### Finding the share of Cd replaced by Hg that gives Cd4Te3Se (Cm) a chosen transverse speed of sound

Runs with Stillinger-Weber in LAMMPS are used to find the share of Cd replaced by Hg that brings the transverse speed of sound of Cd4Te3Se (Cm) to 1.709 km/s, within 0.030 km/s. The choice is limited to 25, 50, 75 and 100 %, since runs are possible only there.

Starting at 25 %, the value is 1.772 km/s. At the first setting, which lies at one end of those available, the value is too high. It follows that the next candidate is 75 %. This run gives 1.499 km/s.

The runs at 25 % and 75 % lie on either side of the target. At 50 %, between them, the value is 1.624 km/s. The search ends without a match. Settings 25 % and 50 % are neighbours whose results enclose 1.709 km/s, yet both miss the tolerance. The best available is 25 % (1.772 km/s), and interpolating between the two gives about 36 %.